Determination of the pressure that gives TeSO6 (R-3) a specified volume per atom

To establish the pressure that gives TeSO6 (R-3) a volume per atom of 9.389 Å³, within 0.010 Å³, a series of PBEsol calculations is run in VASP. Calculations are available only at 0, 1.5, 3 and 4.5 GPa.

The first run, at 0 GPa, gives 9.589 Å³. Because pressure lowers the volume per atom, a value that is too high points to 3 GPa as the next setting. This run gives 9.384 Å³. With 9.384 Å³ at 3 GPa, the target is met. In total, two runs were needed. If interpolated between the runs, a value of exactly 9.389 Å³ is obtained at approximately 2.93 GPa.